### Finding the biaxial strain in the (0001) plane at which AlN (wurtzite) reaches a given maximum zone-centre phonon frequency without LO shift

The task is to determine the biaxial strain in the (0001) plane that brings the maximum zone-centre phonon frequency without LO shift of AlN (wurtzite) to 737.56 cm⁻¹, allowing a deviation of 1.00 cm⁻¹. Each run is an r2SCAN+D4 calculation in the unnamed plane-wave code. Consider only 0, +1, +2 and +3 %, since runs at any other setting are not possible here.

The run at +2 % returns 731.13 cm⁻¹. The result falls short of the target. With only one run the direction is unknown, so we calculate at +1 % as well and obtain 737.97 cm⁻¹. The result is within the tolerance of the target value, so no further run is needed. The search took two runs. Interpolated between the runs, the setting for exactly 737.56 cm⁻¹ is about +1.06 %.